## In search of the right biaxial strain in the (100) plane: the in-plane stress of HfGeSn2O8 (Pmmm)

For HfGeSn2O8 (Pmmm), I searched for the biaxial strain in the (100) plane that sets its in-plane stress to 4.144 GPa, within 0.500 GPa, using MACE-MPA-0 in MACE 0.3.16. I could only run the calculations at -1.6, -0.8, +0.8 and +1.6 %, so the answer has to come from those settings.

I started at -0.8 % and got -2.475 GPa. So far the value was too low. It is well established that more stretching needs more tensile stress, so the next setting to try was +0.8 %, and it gave 2.317 GPa. The linear estimate from the last two runs is about +1.41 %. The nearest setting I can use is +1.6 %, which gives 4.482 GPa. This is within the tolerance, so the search is over.